The maximum atomic spin moment is to be calculated with WC in SIESTA, one crystal at a time, until one of 10 films with (001) faces is found with a value of 1.83 μB, within 0.09 μB. All calculations start from structures that were relaxed earlier with PBEsol. The following values of density of states near the Fermi level come from earlier calculations on the candidates.

```
candidate     crystal structure                     film  DOS within 0.2 eV of the Fermi level (states/eV per atom)
Fe(001)                       –  13 Å, Fe at the surface                                                      1.091
Al3Fe2(001)              I4/mmm                    7.1 Å                                                      0.809
NiPd(001)                  C2/m                   13.0 Å                                                      1.554
CoNi4(001)                 C2/m                    5.2 Å                                                      1.527
Fe2CoPt(001)               Cmcm                    8.1 Å                                                      0.761
MnS2(001)                  Pa-3                   10.9 Å                                                      0.717
MnCu2Sn(001)               Cmcm                    8.6 Å                                                      0.459
Ta2Fe7(001)                   –  13 Å, Ta at the surface                                                      0.974
Fe7Mo2(001)                   –  13 Å, Mo at the surface                                                      0.962
CoCu(001)                  P2/m                    6.1 Å                                                      0.999
```

Among films with (001) faces, a higher density of states near the Fermi level has mostly gone together with a smaller maximum atomic spin moment in earlier results. The search uses this as a guide.

Candidate 1 is CoCu(001), giving 1.70 μB. Since the value is too low, the next crystal should have a lower density of states near the Fermi level. The choice is Fe7Mo2(001), at 0.962 states/eV per atom, and it yields 2.45 μB. Since the value is too high, the next crystal should have a higher density of states near the Fermi level. The choice is Ta2Fe7(001), at 0.974 states/eV per atom, and it yields 2.38 μB. The search is concluded at this step. Given the rule that guided it and the values obtained, the density of states near the Fermi level sought lies between 0.974 states/eV per atom and 0.999 states/eV per atom. Among the candidates that have not been tried, there is none in this range. For comparison, the closest result was that of CoCu(001), at 1.70 μB, after three runs in total.